Finding the biaxial strain in the (0001) plane at which AlSb (wurtzite) reaches a set minimum direct gap

For AlSb (wurtzite), the minimum direct gap depends on the biaxial strain in the (0001) plane. Runs with PBEsol in VASP find the biaxial strain in the (0001) plane that gives 1.046 eV, within 0.020 eV. Calculations can be done at -1.5, -0.75, 0, +0.75 and +1.5 % and at no other setting.

The first run, at 0 %, gives 0.951 eV. The value is too low. One run does not show the direction. A second run at −1.5 % gives 1.167 eV. A linear estimate from the last two runs gives about −0.66 %. The run is made at −0.75 %, the nearest setting. Result: 1.059 eV. This matches 1.046 eV within the tolerance. The search stops after three runs.

Below is the full list of runs, in the order they were carried out.

```
strain (%),minimum direct gap (eV)
0,0.951
-1.5,1.167
-0.75,1.059
```